Aim: to find the biaxial strain in the (0001) plane at which the in-plane stress of Bi2Te3 (R-3m) reaches -0.5 GPa, within 0.1 GPa. Method: r2SCAN+D3(BJ)-ATM+SOC calculations in the unnamed plane-wave code. Only the settings -1.6, -0.8, +0.8 and +1.6 % are available for the calculations.

At -1.6 % the first result is -1.0 GPa.
At this stage the result is too low, and more stretching needs more tensile stress. Setting -0.8 % is therefore run next. It gives -0.5 GPa.
The result agrees with the target of -0.5 GPa to within the tolerance, so the search is complete after two runs.